Which biaxial strain in the (0001) plane gives BN (P6_3/mmc) a density of 2.56 g/cm³, to within 0.01 g/cm³? Runs with LDA in SIESTA settle the question. Only the settings -3, -2, -1 and 0 % are available for runs.

A first calculation at 0 % gives 2.41 g/cm³. The current value is too low. From physics we know that stretching a crystal usually lowers its density, so -1 % is the sensible next choice. It yields 2.46 g/cm³. A linear estimate from the last two runs points to about -3.0 %. You take the closest setting, -3 %, and get 2.56 g/cm³. This lies within the tolerance, so the search stops.